My aim in this section is to find the strain along [001] under uniaxial stress at which MgZn2Se3 (Imm2) attains a minimum direct gap of 2.533 eV, to within 0.007 eV. The calculations were done with HSE06@PBE, using GPAW. The crystal structures used here had previously been relaxed with r2SCAN. The available data are limited to the settings 0, +1.5, +3 and +4.5 %.

At +1.5 %, the starting point, the result is 2.632 eV.

This is too high. Since one run does not tell me in which direction to move, I made a second run at +4.5 %, which gives 2.530 eV.

The result falls within the tolerance, and two runs were enough to reach it.